ZnCdTe2 (R3m): the pressure required for a specified band gap

We searched for the pressure that brought the band gap of ZnCdTe2 (R3m) to 0.756 eV, within 0.007 eV, using PBE calculations performed with VASP. The grid of settings comprised 0, 0.5, 1 and 2 GPa only.

The initial setting was 0 GPa, giving 0.617 eV.

Since the result from the extreme setting used first was too low, all remaining candidates lay on one side of it. The run with 0.5 GPa followed and yielded 0.654 eV.

From the last two points, a linear estimate put the target at roughly 1.88 GPa. The closest setting, 2 GPa, was used next and gave 0.754 eV.

This agreed with the target of 0.756 eV within the tolerance, and no more runs were needed after three runs.